We look for the pressure at which TiWN2 (R-3m) has a mean nearest-neighbour distance of 2.0941 Å. A result within 0.0020 Å of this counts as a match. All runs use PBEsol in VASP 6.6.1. Only the following settings are open to us for calculations: 0, 4, 8 and 16 GPa. Any answer must come from one of these.

As a starting point we choose 0 GPa, and the calculation gives 2.1118 Å. The value so far is too high. We know that pressure usually brings the atoms closer together, so the next setting should lie on the side this points to. We try 4 GPa, which gives 2.1033 Å. A linear estimate from the last two runs puts the target at about 8.3 GPa. The nearest setting we can use is 8 GPa, which gives 2.0952 Å. That result lies within the tolerance, and we can stop here. The search took three runs.